Here is the question. Which of these 14 crystals that contain tellurium has a density of 3.9 g/cm³, within 0.2 g/cm³? We calculate the density one candidate at a time, with PBE in VASP.

One thing is known in advance: the mean atomic mass. This table gives it for each candidate.

```
candidate  structure  mean atomic mass (u)
BiTe3           Cmcm                147.94
Na2Te2H        P-3m1                 60.44
Ti2PtTe3        P6mm                112.27
Hf4Te         P6/mmm                168.31
Sn2Te3Se       P-6m2                116.53
La3Te4         I-43d                132.45
Sc2GeTe2       P-6m2                 83.55
PbTe        P6_3/mmc                167.40
P2Te          I4/mmm                 63.18
Bi2Te3         Pm-3m                160.15
Nb2SnTe3        Cmmm                114.55
Be3Te2Se       P-4m2                 60.20
Hf4Te          Im-3m                168.31
Zn5Cd2Te       P-3m1                 84.91
```

Earlier results for crystals that contain tellurium show a trend. Those with a higher mean atomic mass mostly have a higher density. We use this to guide the choice. We calculate Bi2Te3 first and get 6.6 g/cm³. The value is above the target. Next comes a crystal with a lower mean atomic mass: Ti2PtTe3, at 112.27 u. Its result is 7.9 g/cm³. With Ti2PtTe3, we got further from the target. The rule of thumb did not hold here. The mean atomic mass clearly is not the whole story. Being too high, the result led to the choice of Be3Te2Se, a crystal with a lower mean atomic mass of 60.20 u, which yielded 3.8 g/cm³. The target of 3.9 g/cm³ is met by Be3Te2Se, with 3.8 g/cm³.